Screening crystals that contain tin by band gap

The aim is a crystal with a band gap of 4.5 eV, within 0.1 eV, chosen from 8 crystals that contain tin. Candidates are calculated one by one with r2SCAN0 in VASP 6.6.1. Before these calculations, the structures had been relaxed with another method, namely PBEsol. I already know the mean atomic mass of all candidates. Here it is:

| candidate | structure | mean atomic mass (u) |
|---|---|---|
| TiSnO3 | cubic perovskite | 42.91 |
| SrTi2SnO6 | P4/mmm | 39.81 |
| SnC | zinc blende | 65.36 |
| Si2Ge3SnN8 | Pm | 36.06 |
| Na2ZnSnO4 | P1 | 36.76 |
| SiGeSnC3 | Cm | 42.58 |
| TiSn3O6 | P4/mmm | 50.00 |
| Ti3SnO8 | Cmmm | 32.53 |

Within crystals that contain tin, earlier results point to a trend: the mean atomic mass and the band gap mostly move in opposite directions. I choose the next candidate with this in mind. To begin, I calculate SrTi2SnO6 and obtain a band gap of 3.6 eV. The value falls short, so I look for a lower mean atomic mass and pick Ti3SnO8, at 32.53 u. Its result is 4.5 eV. That meets the target 4.5 eV within the tolerance, so the search ends with this crystal.